# Al2SbAs (P4/mmm): the pressure at which a target mean nearest-neighbour distance is reached

It is to be determined at which pressure a mean nearest-neighbour distance of 2.713 Å ± 0.002 Å is obtained for Al2SbAs (P4/mmm). PET-OMAD-S calculations are run in UPET for this. Runs can be performed at the following settings only: 0, 1, 2 and 4 GPa.

The search is started at 1 GPa, where 2.724 Å results. It is known that pressure usually brings the atoms closer together. With the current value too high, the search was therefore moved to 2 GPa, which gave 2.712 Å. Since the tolerance is satisfied, the search stops at this point, after two runs.